Looking through elemental crystals for a given density of states near the Fermi level

I used r2SCAN+D3(BJ) in GPAW 26.7.0 to find which of 11 elemental crystals reaches a density of states near the Fermi level of 0.18 states/eV per atom. The tolerance was 0.02 states/eV per atom, and each run covered one candidate. Each candidate's mean nearest-neighbour distance is known from earlier calculations, as follows:

\begin{tabular}{lrr}
\hline
candidate & structure & mean nearest-neighbour distance (Å) \\
\hline
Te & Pm-3m & 3.160 \\
P & R-3m & 2.297 \\
Sn & Pm-3m & 3.037 \\
Sn & diamond & 2.827 \\
Cd & hcp & 2.961 \\
Na & bcc & 3.611 \\
Tl & hcp & 3.378 \\
In & fcc & 3.308 \\
In & I4/mmm & 3.260 \\
Ga & Cmce & 2.476 \\
Be & hcp & 2.201 \\
\hline
\end{tabular}

The choice was guided by earlier results for elemental crystals. In those, a larger mean nearest-neighbour distance mostly came with a higher density of states near the Fermi level. P came first. Its density of states near the Fermi level is 0.15 states/eV per atom. The result is below the target. I moved to a crystal with a larger mean nearest-neighbour distance, Ga with 2.476 Å. It comes out at 0.18 states/eV per atom. That settles it, after two runs in total.